We look for the share of N replaced by P that brings the density of BN (wurtzite) to 3.06 g/cm³ within 0.02 g/cm³, using PBEsol in VASP 6.6.1. The set of possible settings consists of 0, 12.5, 50, 87.5 and 100 % and nothing in between.

A first run at 12.5 % returns 3.40 g/cm³.

The value is too high. A single run cannot show the direction, so a second run at 0 % follows and gives 3.50 g/cm³.

A linear estimate puts the target at about 55 %. The closest available setting is 50 %, which yields 3.22 g/cm³.

A straight line through the last two runs reaches the target at about 79 %. The nearest available setting, 87.5 %, gives 3.05 g/cm³.

This matches the target 3.06 g/cm³ within the tolerance, so no further run is needed. The search uses four runs.